Finding a target elastic constant C33 among crystals of space group R3m that contain sulfur

Calculations with MACE-MPA-0+D3(BJ) in MACE 0.3.16 are used to identify which of 16 crystals of space group R3m that contain sulfur reaches an elastic constant C33 of 166.0 GPa, within 5.0 GPa, by taking the candidates one at a time. The volume per atom of every candidate is already known from earlier calculations, as the following table shows.

| candidate | volume per atom (Å³) |
|---|---|
| CdPbSeS | 24.099 |
| CuSiAsS | 18.598 |
| MgZn4S5 | 20.051 |
| InCdSbS | 30.014 |
| In2SeS | 28.723 |
| InBi3S6 | 24.924 |
| ZnHgS2 | 22.615 |
| ZnBe3Te3S | 21.384 |
| Sb4Te3S3 | 27.542 |
| CuSiSbS | 21.310 |
| Sb3AsTe5S | 28.705 |
| Ga4CdSb4S | 28.062 |
| CuSiPS | 17.280 |
| Zn2Be3Cd2S7 | 18.442 |
| CuSiBiS | 22.483 |
| ZnBe3Se3S | 17.675 |

Among crystals of space group R3m that contain sulfur, a larger volume per atom has mostly gone together with a lower elastic constant C33 in earlier results, and the search uses this to decide which candidate to try. For the first candidate, Ga4CdSb4S, the elastic constant C33 is found to be 102.8 GPa. That result is too low, so a crystal with a smaller volume per atom comes next: CuSiBiS, whose volume per atom is 22.483 Å³. It gives 121.3 GPa. Since the value lies below the target, we turn to a crystal with a smaller volume per atom, namely CuSiAsS with 18.598 Å³, and obtain 159.8 GPa. Drawing a straight line through the two latest results, we expect the target near a volume per atom of 17.972 Å³. The closest remaining candidate is ZnBe3Se3S (17.675 Å³), which yields 168.2 GPa. Because this result meets the target of 166.0 GPa within the tolerance, this crystal is the one the search was after.